## Searching crystals that contain arsenic for a target band gap

We look for a crystal among 11 crystals that contain arsenic whose band gap is 1.0 eV, to within 0.1 eV. Candidates are calculated one by one with r2SCAN+D3(BJ) in GPAW 26.7.0. The atomic positions and cell shapes were taken from a prior relaxation with PBE.

Before the search, we already know the mean atomic mass of each candidate, as listed below.

```json
[
  {"candidate": "LiBeAs", "structure": "P4/nmm", "mean atomic mass (u)": 30},
  {"candidate": "Al2Ga2BiAs3", "structure": "Pm", "mean atomic mass (u)": 78},
  {"candidate": "Al3Ga3Sb3AsP2", "structure": "P31m", "mean atomic mass (u)": 66},
  {"candidate": "Ga2AsP", "structure": "P3m1", "mean atomic mass (u)": 61},
  {"candidate": "Ga3As2N", "structure": "P3m1", "mean atomic mass (u)": 62},
  {"candidate": "In4Sb3As", "structure": "P-43m", "mean atomic mass (u)": 112},
  {"candidate": "AlGa2As3", "structure": "P6_3mc", "mean atomic mass (u)": 65},
  {"candidate": "GaInAsP", "structure": "P3m1", "mean atomic mass (u)": 73},
  {"candidate": "Al3As2P", "structure": "P3m1", "mean atomic mass (u)": 44},
  {"candidate": "Al2In2SbAs2P", "structure": "Pm", "mean atomic mass (u)": 73},
  {"candidate": "Al3InAs4", "structure": "P-4m2", "mean atomic mass (u)": 62}
]
```

We rely on a trend seen in earlier results for crystals that contain arsenic. Those with a higher mean atomic mass mostly have a smaller band gap.

1. First we calculate Al3Ga3Sb3AsP2, which gives 0.6 eV.
2. The value lies below the target. The next candidate, Ga2AsP, has a lower mean atomic mass of 61 u and yields 1.1 eV.

This crystal is the one the search was for. It took two runs to find it.